Search for the biaxial strain in the (001) plane that gives AlCoRu (Cmcm) a target density

At which biaxial strain in the (001) plane does AlCoRu (Cmcm) have a density of 8.05 g/cm³? A deviation of up to 0.01 g/cm³ is accepted. The search uses SevenNet-0 calculations run in SevenNet. Only the settings 0, +1, +2 and +3 % are available for runs.

The search starts at +2 %. The result is 7.97 g/cm³. The last result was too low. It follows from physics that stretching a crystal usually lowers its density. The search accordingly proceeds to +1 %. The run gives 8.05 g/cm³. This matches the target of 8.05 g/cm³ closely enough. The search ends.